The question addressed here is the strain along [0001] under uniaxial stress needed for the volume per atom of Ga5AsP2N2 (R3m) to reach 17.172 Å³ within 0.020 Å³. It is answered by PET-MAD-S 1.6 calculations run in UPET 0.3.1. Calculations are available only at -2, -1, 0, +1 and +2 %.

The first run, at +1 %, gives 17.083 Å³.

It is known that stretching a crystal usually gives it more volume. Given a result that is too low, the search continued with +2 %, which gave 17.174 Å³. This lies within the tolerance, and the search ends after two runs.